## Finding the biaxial strain in the (001) plane that gives InHF2 (P4/mmm) a set band gap

At which biaxial strain in the (001) plane does InHF2 (P4/mmm) reach a band gap of 2.999 eV, within 0.030 eV? G0W0@PBE calculations in ABINIT answer this. The crystal structures were relaxed beforehand with PBE. Runs are possible only at -1.5, 0, +1.5 and +3 %.

Start at 0 %, which gives 3.169 eV. Too high, and one run shows no direction, so a second run follows at −1.5 %: 3.353 eV. Drawing a straight line through the last two results gives roughly +1.4 %. The closest setting, +1.5 %, yields 2.988 eV. The result is close enough to 2.999 eV, so the search is complete after three runs.

Each run described so far appears below, first to last.

```
strain (%)  band gap (eV)
0                   3.169
−1.5                3.353
1.5                 2.988
```